The question is which biaxial strain in the (001) plane brings the strain normal to the plane of SiGe (Imm2) to 0.917 %, with a tolerance of 0.090 %. It is answered with PBE calculations in GPAW. No runs can be made at settings other than -2, -1, +1 and +2 %.

The first run, at +1 %, gives −0.411 %. The last result is too low. Given that a crystal that is stretched in a plane usually gets thinner across it, the search moves to −1 %. This setting yields 0.443 %. A straight line through the last two runs reaches the target at about −2.1 %. The nearest available setting is −2 %, which gives 0.976 %. The result lies close enough to the target of 0.917 %, so no further run is needed.